## TiSn3S8 (R-3m): the biaxial strain in the (11-20) plane needed for a target volume per atom

Calculations with PBEsol in GPAW 26.7.0 determine at which biaxial strain in the (11-20) plane the volume per atom of TiSn3S8 (R-3m) reaches 21.541 Å³, to within 0.060 Å³. No setting other than -2, -1, 0, +1 and +2 % can be run.

Run one, at 0 %: 22.169 Å³. So far the result is too high. Because stretching a crystal usually gives it more volume, the search moves to −1 %. The result there is 21.871 Å³.

A straight line through the last two runs reaches the target at about −2.1 %. The nearest available setting, −2 %, gives 21.582 Å³. The value falls within the tolerance, and no further runs are needed.